Using PBE+U in VASP, the band gap on the k-point mesh of 14 crystals that contain cobalt is calculated one at a time until one comes to 1.52 eV, within 0.10 eV. A gap below 0.1 eV counts as zero. The table below lists the formation energy for each candidate, taken from earlier calculations.

| candidate | formation energy (eV/atom) |
|---|---|
| MnCo2BiO6 (Cmcm) | -1.418 |
| SmGdFe4Co13 (R3m) | -0.084 |
| Be3Fe8CoO16 (P-4m2) | -1.876 |
| Ta2Co4O9 (P-3c1) | -2.256 |
| CsCrCoF6 (C2/m) | -2.893 |
| EuCoRh8Si2 (I4_1/amd) | -0.345 |
| Na4CoO3 (Cc) | -1.492 |
| MnCoAg2F7 (Imma) | -2.105 |
| Rb3NaCo2F8 (P-3m1) | -2.700 |
| GaCdCoO4 (Pnma) | -1.614 |
| KCoAgO2 (P-1) | -1.028 |
| BaAlCoF7 (C2/c) | -3.512 |
| CoPt2IrO6 (Cmmm) | -1.014 |
| ZnCr4CoO8 (F-43m) | -2.201 |

The choice was guided by earlier results for crystals that contain cobalt, where those with a higher formation energy mostly had a smaller band gap on the k-point mesh. Starting with EuCoRh8Si2, the result was 0.00 eV. The value is too low, so the next choice was Na4CoO3, whose formation energy is lower at -1.492 eV/atom. It came out at 1.46 eV. Since that is close enough to 1.52 eV, this crystal is the one the search was meant to find, and the search ends after two runs.